A screen of crystals that contain iodine for a chosen maximum zone-centre phonon frequency without LO shift

Among 10 crystals that contain iodine, we look for a maximum zone-centre phonon frequency without LO shift of 244.21 cm⁻¹, give or take 9.00 cm⁻¹. The candidates are calculated one after another using r2SCAN+D3(BJ) in GPAW 26.7.0.

The table below lists the mean nearest-neighbour distance for every candidate, taken from earlier calculations.

| candidate | structure | mean nearest-neighbour distance (Å) |
|---|---|---|
| AsI3 | P6_3 | 2.5984 |
| MgI2 | CdI2 type | 2.9227 |
| SnI4 | P-43m | 2.6853 |
| NaI | rock salt | 3.1986 |
| AsI3 | R-3 | 2.6944 |
| PI3 | P6_3 | 2.4847 |
| SiI3 | C2/m | 2.4221 |
| SiI4 | P-43m | 2.4454 |
| SbI3 | P6_3 | 2.8005 |
| PbI4 | P-43m | 2.7963 |

Among crystals that contain iodine, a larger mean nearest-neighbour distance has mostly gone with a lower maximum zone-centre phonon frequency without LO shift in earlier results, which helps us decide what to try.

The search begins with SiI3, which gives 500.25 cm⁻¹. That is too high, so the next candidate should have a larger mean nearest-neighbour distance: MgI2, with 2.9227 Å. It gives 265.28 cm⁻¹. Too high. We move to NaI, whose mean nearest-neighbour distance is larger at 3.1986 Å, and get 127.13 cm⁻¹. This search ends without a hit. The guiding rule, together with the three runs made, suggests a mean nearest-neighbour distance somewhere from 2.9227 Å to 3.1986 Å, yet every candidate left to try sits outside that range. The nearest value came from MgI2, at 265.28 cm⁻¹.